## Pressure as a means of fixing the mean nearest-neighbour distance of TaNbTe2SeS (P3m1)

Aim: to find the pressure at which the mean nearest-neighbour distance of TaNbTe2SeS (P3m1) reaches 2.608 Å, within 0.002 Å. Method: rev-vdW-DF2 calculations in VASP 6.6.1. Calculations can be carried out at the following settings only: 0, 2, 4 and 8 GPa.

Run 1, at 0 GPa, gives 2.630 Å.

The current result is too high. It is known that pressure usually brings the atoms closer together, so the search moves to 4 GPa, where the value is 2.609 Å.

The value is within the tolerance, which ends the search after two runs.